## Target density for Pb6SeS5 (P-3m1): search over strain along [11-20] under uniaxial stress

At which strain along [11-20] under uniaxial stress does the density of Pb6SeS5 (P-3m1) come to 7.859 g/cm³, within 0.004 g/cm³? Calculations with PBEsol in GPAW are used to answer this. Runs can be performed at 0, +1, +2 and +3 %, and at no other setting.

The first run, at 0 %, gives 7.885 g/cm³. It is known that stretching a crystal usually lowers its density. As the value was too high, the search moved to +1 %, and the result was 7.857 g/cm³. The result agrees with the target of 7.859 g/cm³ within the tolerance, so no further runs were made.